Finding the biaxial strain in the (001) plane that gives Li3CuO3 (P4_2/mnm) the wanted mean nearest-neighbour distance

This entry searches for the biaxial strain in the (001) plane at which the mean nearest-neighbour distance of Li3CuO3 (P4_2/mnm) is 1.856 Å, allowing 0.001 Å. PET-OMat-S+D3(BJ) calculations in UPET supply the values. The calculations can be set up at -3, -1.5, 0, +1.5 and +3 %, and at no other settings.

At -3 % the result is 1.850 Å. So far the result is too low. It is known that stretching a crystal usually moves its atoms apart. That points to 0 % as the next setting, and it gives 1.862 Å. A linear estimate from the last two points puts the target near -1.5 %. I run at -1.5 %, the closest setting, and get 1.856 Å. With this result inside the tolerance, the search is complete after three runs.

Below is the full list of these runs, in the order in which they were run.

| strain (%) | mean nearest-neighbour distance (Å) |
|---|---|
| -3 | 1.850 |
| 0 | 1.862 |
| -1.5 | 1.856 |